To find out at which biaxial strain in its plane the minimum direct gap of La2GeBr2 (single layer) equals 0.51 eV within 0.01 eV, a series of PBEsol runs was made in VASP. We only have calculations at 0, +0.8, +1.6 and +2.4 %, so those are the settings to choose from.

At 0 %, the first result is 0.39 eV.
At the end of the range, the first run gave a value that is too low. That leaves settings on one side only. Next is +0.8 %, which gives 0.46 eV.
A linear estimate from the last two runs points to about +1.37 %. We use +1.6 %, the closest setting available, and get 0.51 eV.
That counts as a match for the target, and the search ends here after three runs.

The table below lists every run from the text above, from first to last.

| strain (%) | minimum direct gap (eV) |
|---|---|
| 0 | 0.39 |
| 0.8 | 0.46 |
| 1.6 | 0.51 |